Looking for a target effective electron mass among crystals that contain scandium

Which of these 9 crystals that contain scandium has an effective electron mass of 1.115 mₑ, within 0.030 mₑ? We'll check them one by one, using SCAN in VASP. Before these runs, the structures had already been relaxed, using PBEsol.

Earlier calculations gave the minimum direct gap for every candidate. The table lists them.

\begin{tabular}{lr}
\hline
candidate & minimum direct gap (eV) \\
\hline
NaScO2 (R-3m) & 5.276 \\
ScAl2Ga3N6 (P31m) & 3.173 \\
ScAl5N6 (P3m1) & 3.428 \\
Sc2GaBN4 (P3m1) & 2.796 \\
Sc3InN4 (I4/mmm) & 1.092 \\
ScGa2In3N6 (Cm) & 1.119 \\
ScAl2In3N6 (Cm) & 1.725 \\
Y2ScGaN4 (R3m) & 1.787 \\
LaScCdO4 (I4mm) & 2.117 \\
\hline
\end{tabular}

Earlier results for crystals that contain scandium show a pattern. Those with a larger minimum direct gap mostly have a larger effective electron mass. We use that to pick the next candidate.

Let's begin with Y2ScGaN4. We get 0.330 mₑ.

That's below the target. We go for a larger minimum direct gap: NaScO2, with 5.276 eV. Result: 1.122 mₑ.

That matches 1.115 mₑ. This is the one. It took two runs.